Minimum direct gap of GaAlN2 (P3m1) as a function of strain along [0001] under uniaxial stress

For GaAlN2 (P3m1), the strain along [0001] under uniaxial stress is to be found at which the minimum direct gap equals 3.064 eV to within 0.020 eV. The question is answered by calculations with r2SCAN, using VASP. No settings other than 0, +1, +2 and +3 % were considered in the calculations.

At +1 %, the first run yields 3.290 eV. This is too high, and the direction cannot be told from one run, so a second run is made at +3 %, giving 3.075 eV. The target 3.064 eV is thereby reached within the tolerance, and no further runs were made.